The target is a volume per atom of 16.469 Å³ for TaW6 (I4/mmm), with a tolerance of 0.030 Å³. The setting varied is the biaxial strain in the (001) plane. Each run uses PET-MAD-S 1.6 in UPET 0.3.1. The set of possible settings was limited to -1.5, -0.75, 0, +0.75 and +1.5 %.

A first calculation at +0.75 % returns 16.338 Å³. The value obtained so far is too low. Since stretching a crystal usually gives it more volume, the search moves to +1.5 %. This run gives 16.482 Å³. The result is within the tolerance. No further runs are needed.